**Reaching a chosen maximum zone-centre phonon frequency without LO shift in MoS2 (single layer) by adjusting the biaxial strain in its plane**

At which biaxial strain in its plane does MoS2 (single layer) attain a maximum zone-centre phonon frequency without LO shift of 442 cm⁻¹, within 1 cm⁻¹? PET-OMat-S calculations in UPET address this. Runs are available at 0, +1.2, +2.4 and +3.6 % and at no intermediate values.

Initially, at 0 %, the value is 460 cm⁻¹. An initial calculation at the limit of the range gave a value above the target. Only settings in one direction are therefore left, and +1.2 % follows with 454 cm⁻¹. From a straight line through the two latest results, the target lies near +3.6 %. We use +3.6 %, the closest setting, and obtain 442 cm⁻¹. Agreement with the target of 442 cm⁻¹ is within the tolerance, which concludes the search after three runs.